# Screening of crystals with the zinc-blende structure for a target band gap

Calculations with PBE0 in PySCF 2.15.1 are used to find, among 8 crystals with the zinc-blende structure, a crystal whose band gap equals 3.0 eV to within 0.1 eV. Only one candidate is calculated at a time. The geometries were not relaxed in these calculations but had been optimized earlier with LDA.

For all candidates, the mean atomic mass is available beforehand. The values are listed below.

| candidate | mean atomic mass (u) |
|---|---|
| HfC | 95 |
| CdSe | 96 |
| GaAs | 72 |
| GeC | 42 |
| GaSb | 96 |
| InSb | 118 |
| InAs | 95 |
| AlSb | 74 |

In earlier results for crystals with the zinc-blende structure, the mean atomic mass and the band gap mostly change in opposite directions. This relation, limited to crystals with the zinc-blende structure, served as a guide in the search.

The search is started with InAs, which gives 1.1 eV.

This result is too low, so a crystal with a lower mean atomic mass is taken next: GeC, with a mean atomic mass of 42 u. It gives 3.3 eV.

Since the value is too high, the search moves to a higher mean atomic mass. For GaAs, with 72 u, 2.2 eV is obtained.

The search for a crystal with 3.0 eV was ended after three runs. The results indicate that such a crystal should have a mean atomic mass between 42 u and 72 u, yet the untried candidates all lie outside this range. The closest result is that of GeC, 3.3 eV.